### The strain along [0001] under uniaxial stress at which CaZn2P2 (P-3m1) reaches the wanted band gap

To find the strain along [0001] under uniaxial stress that gives CaZn2P2 (P-3m1) a band gap of 0.941 eV (within 0.007 eV), I ran GPAW with RPBE+D3 at several settings. We can only run it at -3, -2, -1 and 0 %.

I began with a run at 0 %. It came out at 0.968 eV.
The first run used a setting at one end of the range, and its value was too high. So only settings on one side are left. Next I tried -1 %. It gives 0.945 eV.
This lies within the tolerance of the target. The search took two runs.